### Al2GaB3N6 (Amm2): band gap as controlled by pressure

The aim is to find the pressure at which Al2GaB3N6 (Amm2) has a band gap of 1.63 eV (tolerance 0.01 eV). Calculations were run with PBE+D3(BJ) in Quantum ESPRESSO 7.5. The available settings are limited to 0, 1, 2, 3 and 4 GPa.

A first calculation at 0 GPa returns 1.85 eV. The first run used a setting at one end of the available range, and its value was too high. Only settings on one side therefore remain, and the next is 2 GPa, which gives 1.69 eV. Drawing a straight line through the last two results puts the target near 2.8 GPa. At 3 GPa, the nearest setting available, the value is 1.63 eV. The value is accepted, being within the tolerance, and the search ends.